**Effect of pressure on the density of TaVS5 (I4mm)**

This section determines, by PBEsol calculations in GPAW 26.7.0, the pressure for which the density of TaVS5 (I4mm) is 3.141 g/cm³, within 0.010 g/cm³. The setting can take only the values 0, 1, 2, 3 and 4 GPa, and no others are available for calculation.

The search begins at 0 GPa, where the result is 2.998 g/cm³. At this stage the result was too low. It is known that pressure raises the density. Accordingly, the search moved to 2 GPa, where the calculated value was 3.108 g/cm³. A linear estimate from the last two runs places the target near 2.6 GPa. The closest available setting is 3 GPa, which gives 3.168 g/cm³. The target value, 3.141 g/cm³, falls between the results for 2 GPa and 3 GPa, which are neighbouring settings. Neither result lies within the tolerance, and the search therefore found no suitable setting. The setting 3 GPa comes closest, with 3.168 g/cm³, and a linear estimate places the target near 2.5 GPa.